### Biaxial strain in the (001) plane needed for a given volume per atom in CsCl (CsCl type)

Target: a volume per atom of 33.34 Å³ ± 0.08 Å³ for CsCl (CsCl type). Setting varied: biaxial strain in the (001) plane. Method: PBEsol, run in VASP 6.6.1. Runs are possible only at the following settings: -1.5, -0.75, 0, +0.75 and +1.5 %.

At +0.75 % the first run gives 34.13 Å³. 0 % is chosen next, because the value is too high and stretching a crystal usually gives it more volume. It gives 33.74 Å³. The last two runs give a linear estimate of about -0.77 %. At -0.75 %, the nearest available setting, the result is 33.36 Å³. The target 33.34 Å³ is met within the tolerance, and the search ends.